Among 8 crystals that contain indium, the aim is an elastic constant C12 of 34.4 GPa within 4.0 GPa. Candidates are calculated one after another with PET-OMAD-S in UPET 0.3.1.

From earlier calculations, the mean nearest-neighbour distance of every candidate is already known, as listed below.

| candidate | structure | mean nearest-neighbour distance (Å) |
|---|---|---|
| InAlN2 | P3m1 | 1.980 |
| InB3P4 | P-43m | 2.089 |
| In2Te5 | I4/m | 2.858 |
| ScInNi2 | Heusler | 2.678 |
| Al2In6AsP7 | P3m1 | 2.481 |
| AlIn2SbP2 | P3m1 | 2.505 |
| In5Sb2P3 | I-4m2 | 2.619 |
| AlIn3N4 | Pm-3m | 2.270 |

Since earlier results for crystals that contain indium show a lower elastic constant C12 mostly where the mean nearest-neighbour distance is larger, the candidates are chosen with this in mind.

For InAlN2, the first candidate, the result is 115.1 GPa. For Al2In6AsP7, chosen for its larger mean nearest-neighbour distance of 2.481 Å after a result that was too high, the calculation gives 47.0 GPa. The last two results, joined by a straight line, point to a mean nearest-neighbour distance of about 2.574 Å. Taking In5Sb2P3 (2.619 Å), the closest remaining, gives 27.2 GPa. Next is AlIn2SbP2, with a mean nearest-neighbour distance of 2.505 Å, closest among the remaining candidates to the estimate of 2.569 Å from a straight line through the last two results. It gives 44.7 GPa. Search outcome: the results so far and the rule guiding the search indicate that the wanted crystal should have a mean nearest-neighbour distance between 2.505 Å and 2.619 Å. None of the untried candidates falls in that range. The closest value found was that of In5Sb2P3, at 27.2 GPa, after four runs.